### Controlling the effective electron mass of CsO (Immm) with the share of Cs replaced by Rb: a worked exercise

Exercise: find the share of Cs replaced by Rb for which the effective electron mass of CsO (Immm) equals 0.569 mₑ to within 0.005 mₑ. We use PBEsol, as implemented in the unnamed plane-wave code. The calculations are limited to the settings 0, 16.7, 50, 83.3 and 100 %.

A first calculation at 50 % yields 0.598 mₑ. We are above the target. To find the direction, we make a second run at 83.3 %. It yields 0.650 mₑ. A straight line through the last two runs reaches the target at about 31 %. The nearest available setting is 16.7 %. It gives 0.582 mₑ. We draw a straight line through the last two results. It meets the target near 4 %. We run at 0 %, the closest setting, and get 0.566 mₑ. The tolerance is met. The search took four runs.